## Tuning the volume per atom of V4AgBiO12 (P-1) by varying the strain along [010] under uniaxial stress

At which strain along [010] under uniaxial stress does the volume per atom of V4AgBiO12 (P-1) come to 15.618 Å³, within 0.006 Å³? This is found out here by a series of calculations with PBE, carried out in VASP. Calculations can be run only at the following settings: -1.5, 0, +1.5 and +3 %.

The search is started at 0 %, where 15.667 Å³ is obtained.

So far the result is too high. It is known that stretching a crystal usually gives it more volume. Accordingly, −1.5 % is tried next, and 15.615 Å³ is obtained.

The result is close enough to the target, 15.618 Å³, and no further runs are needed. In total, two runs were made.

When the results of the runs are interpolated, a setting of about −1.41 % is found for exactly 15.618 Å³.